**Search over pressure for a target lattice parameter a in CsPbI3 (cubic perovskite)**

At which pressure does the lattice parameter a of CsPbI3 (cubic perovskite) come to 5.9386 Å, within 0.0200 Å? Calculations with LDA in Quantum ESPRESSO 7.5 are used to answer this. Only the settings 0, 1, 2 and 4 GPa were available for the runs.

At 2 GPa, the first run yields 5.9890 Å.

So far the result is too high, and because pressure usually shortens the lattice parameters, the search moves to 4 GPa. There the calculation gives 5.8720 Å. Since the target of 5.9386 Å falls between the results for 2 GPa and 4 GPa, and no setting lies between these two, no run can meet the tolerance. Setting 2 GPa gives the closest value, 5.9890 Å. Interpolating linearly, the target would be reached at about 2.9 GPa.